For SiC (R3m), the task is to tune the strain along [1-100] under uniaxial stress until the volume per atom is 10.33 Å³, within 0.01 Å³. Each setting is calculated with PBEsol in Quantum ESPRESSO 7.5. Only the settings 0, +1.2, +2.4 and +3.6 % are available for runs.

The first run, at +3.6 %, gives 10.59 Å³. Our current value was too high. Physics helps here: stretching a crystal usually gives it more volume. That fixes the side of the next setting, +2.4 %, and the run there gave 10.50 Å³.

A straight line through the last two runs reaches the target at about +0.1 %. The nearest setting available is 0 %, and it gives 10.33 Å³. The value is within the tolerance, and we stopped the search at this point, after three runs in total.